Target: a density of 6.852 g/cm³, give or take 0.060 g/cm³. Candidates: 10 crystals that contain oxygen. Method: PBEsol in VASP, one crystal per run.

Known beforehand, the mean atomic mass of the candidates:

| candidate | mean atomic mass (u) |
|---|---|
| SnO2 (P4_2/mnm) | 50 |
| TiO2 (R-3m) | 27 |
| SnO (rock salt) | 67 |
| CdO2 (fluorite) | 48 |
| KLuO2 (R-3m) | 62 |
| Ta4O (P4/mmm) | 148 |
| BeGe2O3 (P-3m1) | 34 |
| Cu2SiO3 (R-3m) | 34 |
| Ti8N5O3 (R-3m) | 31 |
| Zr2O (P6_3/mmc) | 66 |

Earlier results for crystals that contain oxygen show that those with a higher mean atomic mass mostly have a higher density. That guides the choice here.

1. First candidate: CdO2. Its density comes out at 6.628 g/cm³.
2. Since that is too low, we pick a crystal with a higher mean atomic mass, namely SnO2 at 50 u. It gives 6.838 g/cm³.

That fits, so the search stops with this crystal after two runs.